## Searching crystals that contain hafnium for a target formation energy

This memo tracks a search through 13 crystals that contain hafnium for a formation energy of -0.450 eV/atom, within 0.100 eV/atom. Each candidate is run separately with PBE in VASP.

Earlier calculations give the following volume per atom for each candidate.

```
candidate      structure  volume per atom (Å³)
HfTiSi4             P2/c                 15.20
ZrHf2GeO8           Amm2                 11.23
Zr4Hf2C3N3          C2/m                 12.45
HfTiSiGe              Pm                 16.69
HfTaWC3             I4mm                 11.33
HfTaNbN3              Cm                 11.03
Hf4Fe2B            Fd-3m                 16.68
ZrHf3O8           P4/mmm                 10.95
HfGeO4            Pmn2_1                 11.22
Zr2HfTiO8             P1                 11.60
ZrHfNbN3          P2_1/m                 11.54
Hf5SnN8            F-43m                 13.36
HfRhSb      half-Heusler                 21.76
```

Within crystals that contain hafnium, the formation energy is mostly higher when the volume per atom is larger, based on earlier results. We lean on that here. The first candidate is Hf5SnN8, and its formation energy comes out at -1.355 eV/atom. Too low. Next is HfTiSi4, whose volume per atom is larger at 15.20 Å³, and it gives -0.521 eV/atom. The search is done, since this crystal is the match. Total: two runs.